The aim is to find the strain along [0001] under uniaxial stress at which the band gap of SnC (P6_3mc) reaches 1.55 eV, to within 0.03 eV. This is determined from calculations with PBE in CP2K. Structural relaxation was carried out separately, with PBEsol, before these values were calculated. The settings open to calculation are limited to -1.2, 0, +1.2 and +2.4 %.

The search begins at 0 %, which gives 1.61 eV. This lies above the target. To establish the direction, a second run is carried out at +1.2 %, which gives 1.48 eV. Neither 0 % nor +1.2 % gives a result within the tolerance, although the target, 1.55 eV, lies between them. The closer of the pair is 0 %, at 1.61 eV. Interpolating linearly between them gives an estimate of about +0.6 %.